We had 13 crystals that contain aluminium and wanted one with a bulk modulus of 227 GPa, give or take 6 GPa. Each candidate took its own PET-MAD-S 1.6+D3(BJ) calculation in UPET, one after the other. The table below gave the formation energy for every candidate, taken from earlier calculations.

```
candidate	structure	formation energy (eV/atom)
Al2Cu2TeSeS2	P1	-0.76
Al3In3As2P4	Cm	-0.49
Y5AlAs6	P-6m2	-1.31
AlGa3In3As7	R3m	-0.40
AlGaAg2Se4	I-4	-0.62
YAl6GaIn4N12	P1	-1.03
Al3GaAs3P	R3m	-0.58
YAlN2	P4/mmm	-1.31
Sc4AlIn3N8	Cm	-1.30
Y2AlGa3In2N8	Pm	-0.83
Sc2Al2InN5	R-3m	-1.47
AlIn5P6	Pm	-0.41
YAlGaN3	Cm	-1.40
```

For crystals that contain aluminium, earlier results suggested that when the formation energy was higher, the bulk modulus was mostly lower. That steered the choice.

The first candidate was Al2Cu2TeSeS2, and its bulk modulus came out as 72 GPa.

The value was too low. Next came Sc2Al2InN5, a crystal with a lower formation energy (-1.47 eV/atom), and it gave 227 GPa.

So this was the crystal we had been looking for.